We run CP2K with PBE at several values of the biaxial strain in the (010) plane until the density of states near the Fermi level of TiWO4 (Cmmm) lies within 0.008 states/eV per atom of 0.695 states/eV per atom. We first relax all structures with r2SCAN and then run the calculations on them. Runs are possible only at 0, +1, +2 and +3 %, and the search therefore stays within this set.

We start at 0 % and obtain 0.605 states/eV per atom. The first run uses the outermost setting and returns a value that is too low, so every remaining candidate lies on one side of it. The next run uses +2 % and gives 0.668 states/eV per atom. From a linear estimate through the last two points, the target lies at about +2.9 %. At the nearest setting, +3 %, we find 0.710 states/eV per atom. Neither +2 % nor +3 % gives a result within the tolerance, although the target of 0.695 states/eV per atom lies between them and no setting exists in between. The closer of the two is +3 % with 0.710 states/eV per atom. Drawing a straight line between both results, we estimate +2.6 %.